At which thickness of a film with (100) faces does the band gap of PbO2 (rutile) come to 0.548 eV, to within 0.030 eV? This is answered here by PBEsol calculations using VASP. The available settings are restricted to 5, 7.5, 10 and 12.5 Å.

The search is begun at 12.5 Å, where 0.277 eV is found.

At the outermost setting used in the first run, the value came out too low, which leaves only the settings on one side. Of these, 10 Å is taken next and gives 0.451 eV.

The result moved toward the target without reaching it. Continuing to 7.5 Å gives 0.541 eV.

Agreement with the target within the tolerance is reached, and the search is closed, three runs having been made.